### The band gap of crystals of space group Cm that contain nitrogen and the selection of a candidate

Calculations with PBEsol in Quantum ESPRESSO are used, one candidate at a time, to find which of 13 crystals of space group Cm that contain nitrogen has a band gap of 1.56 eV to within 0.08 eV. Already known for all candidates, the mean atomic mass is collected in the table below.

```json
[
  {"candidate": "YSc3B2N6", "mean atomic mass (u)": 27},
  {"candidate": "Y3AlGa2N6", "mean atomic mass (u)": 43},
  {"candidate": "AlIn2N3", "mean atomic mass (u)": 50},
  {"candidate": "Ga5InSb3N3", "mean atomic mass (u)": 73},
  {"candidate": "ZrHfN2O", "mean atomic mass (u)": 63},
  {"candidate": "Sc2AlB5N8", "mean atomic mass (u)": 18},
  {"candidate": "Al2B4P3N3", "mean atomic mass (u)": 19},
  {"candidate": "HfNbN2", "mean atomic mass (u)": 75},
  {"candidate": "ScGaIn4N6", "mean atomic mass (u)": 55},
  {"candidate": "ZnGe2SnN4", "mean atomic mass (u)": 48},
  {"candidate": "HfWN2", "mean atomic mass (u)": 98},
  {"candidate": "In4AsN3", "mean atomic mass (u)": 72},
  {"candidate": "Al3Ga4Sb3N4", "mean atomic mass (u)": 56}
]
```

Earlier results for crystals of space group Cm that contain nitrogen show that those with a higher mean atomic mass mostly have a smaller band gap. This guides the choice among the candidates.

1. A first calculation for In4AsN3 yields 0.00 eV.
2. Since the value is too low, a crystal with a lower mean atomic mass is chosen next. This is YSc3B2N6, with 27 u, and it gives 2.06 eV.
3. Drawing a straight line through the last two results places the target near a mean atomic mass of 38 u. The closest remaining candidate is Y3AlGa2N6, with 43 u, which yields 1.60 eV.

This crystal is therefore the one that was sought.